For ZrO2 (P4_2/nmc), the biaxial strain in the (001) plane giving a minimum direct gap of 3.848 eV within 0.040 eV is searched for, using PBEsol as implemented in VASP. The settings considered here are restricted to 0, +1.2, +2.4 and +3.6 %.

The search is begun at 0 %, where 4.095 eV is found. The first calculation used the setting at one end of the range and gave a value above the target. The search was accordingly restricted to the remaining side, where +2.4 % yielded 3.577 eV.

A linear estimate from the last two runs places the target near +1.1 %. The closest setting available is +1.2 %, and it yields 3.834 eV. The search ends at +1.2 %, which gives 3.834 eV and satisfies the target, after three runs.